## Finding the biaxial strain in the (010) plane at which ZnCdSeS (Cm) reaches a target mean nearest-neighbour distance

At which biaxial strain in the (010) plane does the mean nearest-neighbour distance of ZnCdSeS (Cm) come to 2.4661 Å, within 0.0030 Å? This was determined from PBE calculations in VASP. Within this study, runs can be made at -3, -1.5, 0, +1.5 and +3 % and at no other setting.

Our initial setting of 0 % gives 2.4464 Å.
At this stage the result was too low. It is known that stretching a crystal usually moves its atoms apart, so +1.5 % was chosen next, giving 2.4598 Å.
That step was correct in direction but too short. At +3 %, further on, the result is 2.4744 Å.
Neither +1.5 % nor +3 %, which are neighbouring settings, gives a result within the tolerance, although the target of 2.4661 Å lies between their values. The closest result is that of +1.5 %, namely 2.4598 Å. A linear estimate between the two points gives about +2.1 %.